There are 9 films that contain silver to choose from. We want one with an electron affinity of 5.0 eV, give or take 0.1 eV. Each candidate is calculated in turn with LDA in CP2K 2026.2.

Past calculations have worked out the band gap for each of these crystals. The table below collects them.

```
candidate         crystal structure                     film  band gap (eV)
AlAgSe2(110)                  I-42d                    8.4 Å           1.73
YAgSe2(11-20)                  P3m1                    8.3 Å           1.62
Ag2O(111)                     Pn-3m                   10.9 Å           0.38
Cu6Ag2SO3(0001)                   –   12 Å, S at the surface           0.97
InAgSe2(11-20)                 P3m1                    6.4 Å           0.69
GaAgSe2(110)                  I-42d                    4.2 Å           2.15
Cu6Ag2SeO3(0001)                  –  12 Å, Se at the surface           0.95
Cu3AgO2(0001)                     –   12 Å, O at the surface           0.82
AgBr(11-20)                wurtzite                   13.1 Å           1.36
```

For films that contain silver, earlier results point one way. When the band gap is larger, the electron affinity is mostly smaller. That helps decide which candidate to try. Cu3AgO2(0001) comes first. It gives 4.8 eV. That falls short. Next is InAgSe2(11-20), whose band gap is smaller at 0.69 eV. The calculation yields 4.8 eV. Too low. Ag2O(111) has a smaller band gap, namely 0.38 eV, so it comes next. It gives 5.0 eV. This is the crystal the search was looking for.